## Finding the strain along [001] under uniaxial stress that gives Co (fcc) a chosen volume per atom

The task: find the strain along [001] under uniaxial stress at which the volume per atom of Co (fcc) comes to 10.395 Å³, within 0.009 Å³. The runs use PBEsol in VASP. The choice of settings is fixed. Calculations can be done at -3, -2, -1 and 0 %, and at no other values.

The first run, at -1 %, gives 10.368 Å³. Here the result is too low. It is known that stretching a crystal usually gives it more volume. Following this, we try 0 %. It yields 10.412 Å³. So no available setting works. The neighbours -1 % and 0 % bracket 10.395 Å³, but both results fall outside the tolerance. 0 % is closest, with 10.412 Å³. A straight line through the two results meets the target at roughly -0.4 %.